For AlGa2InSb4 (Pmm2), the aim is to find the biaxial strain in the (001) plane at which the band gap becomes 0.560 eV, within 0.004 eV. This was done with r2SCAN, using VASP. I should say that runs are possible at -2.4, -1.6, -0.8 and 0 % and at nothing in between.

The first run, at 0 %, gave 0.527 eV. Next comes -0.8 %, with a result of 0.560 eV. The reason for this choice is that the first run, at an end of the available settings, gave a value that was too low, which leaves only one side open. That meets the target within the tolerance, so there was no need to go further. In all, the search used two runs.